We want the lattice parameter a of ReB2 (P6_3/mmc) to come to 2.859 Å, within 0.001 Å, and ask which pressure achieves this. The answer comes from LDA calculations in GPAW 26.7.0. The choice is restricted to 0, 2, 4 and 8 GPa, since these are the only settings at which a run can be made.

We begin at 2 GPa and obtain 2.865 Å.

So far the value is too high. Physics gives a clear hint here: pressure usually shortens the lattice parameters. Following that hint, we move to 4 GPa and obtain 2.859 Å.

This result lies within the tolerance, which completes the search.